For CaTe (rock salt), we want a band gap of 2.343 eV (within 0.005 eV) and ask which strain along [001] under uniaxial stress gives it. Calculations with HSE06@PBE in GPAW were used to find out. Before these calculations, the crystal structures had been relaxed with PBEsol. The runs were limited to -2, -1, 0, +1 and +2 %, so no other settings were available to us.

The first run, at 0 %, gives 2.327 eV. The result is too low. With only one point the direction is unclear, so we checked -2 % as well: 2.265 eV. We went in the wrong direction there. Switching to the other side, at +2 %, gives 2.366 eV. Following a straight line through the two latest points, the target should be at roughly +1.1 %. At +1 %, the closest setting available, we get 2.346 eV. That lies within the tolerance of the target, so no more runs are needed.

All of the runs described so far are summarised in the table below, in the order in which they were made.

```
strain (%)  band gap (eV)
0                   2.327
-2                  2.265
2                   2.366
1                   2.346
```